Let's search 11 crystals that contain cadmium for one whose elastic constant C11 comes to 93.76 GPa, within 1.00 GPa, calculating one candidate at a time with Stillinger-Weber in LAMMPS.

Earlier calculations have the mean nearest-neighbour distance for all the candidates, listed below.

```
candidate	structure	mean nearest-neighbour distance (Å)
ZnCdTe2	R3m	2.68
CdHgS2	P6_3mc	2.53
Zn2CdHgSe4	R3m	2.50
Cd4HgSe5	R3m	2.62
ZnCd4Te5	R3m	2.75
ZnCd2HgSe2S2	R3m	2.49
Cd5Te4Se	R3m	2.74
Cd4HgTe5	R3m	2.80
Cd6TeSe3S2	P3m1	2.59
Zn3Cd2Te5	R3m	2.67
Cd3HgSe2S2	P3m1	2.56
```

Here is what guides the choice: among crystals that contain cadmium, a larger mean nearest-neighbour distance mostly goes with a lower elastic constant C11, going by earlier results.

Our first calculation is for Cd4HgTe5, which comes to 69.75 GPa.

The result lies below the target. The next candidate therefore has a smaller mean nearest-neighbour distance, namely Cd4HgSe5 at 2.62 Å, and gives 93.90 GPa.

So the search is over, since this crystal is the one being looked for.